Screening crystals of four elements for a wanted band gap

Which of 10 crystals of four elements has a band gap of 1.18 eV, within 0.05 eV? The band gap is calculated with PBEsol+D3(BJ) in VASP 6.6.1, one candidate at a time. Before these calculations, the structures were relaxed using PBE.

Known mean atomic mass of each candidate:

| candidate | structure | mean atomic mass (u) |
|---|---|---|
| Li4CuAgBi2 | R3m | 77.14 |
| In4SbAs2N | Pm | 93.11 |
| Al6SbAs4P | Cm | 51.19 |
| GaIn3Cd2O8 | R-3m | 54.79 |
| Na8InHg3Pb4 | P-6m2 | 108.08 |
| Zn2Al3GaO8 | Cm | 29.24 |
| MgHg2Te2Se | I-4m2 | 126.61 |
| Zn3TeSeS | Cm | 72.46 |
| Cs2SnPbCl6 | P4/mmm | 80.44 |
| Al2InP2N | P3m1 | 40.79 |

Among crystals of four elements, a higher mean atomic mass has mostly gone with a smaller band gap in earlier results, and the choice follows this.

The first candidate is In4SbAs2N, with a band gap of 0.00 eV. Below the target, so a lower mean atomic mass is needed: Al6SbAs4P, at 51.19 u, gives 1.18 eV. The result meets 1.18 eV within the tolerance, and this crystal is the one looked for.